Tuning the density of Co2Cu4PdPt (P4mm) by pressure

Runs with PBE in VASP search for the pressure that brings the density of Co2Cu4PdPt (P4mm) to 11.292 g/cm³, within 0.040 g/cm³. Runs are possible only at 0, 5, 10 and 15 GPa.

Run one: 0 GPa, giving 10.992 g/cm³. The value so far is too low. Since pressure raises the density, the next setting is 5 GPa. It gives 11.310 g/cm³. This lies within the tolerance. Done in two runs.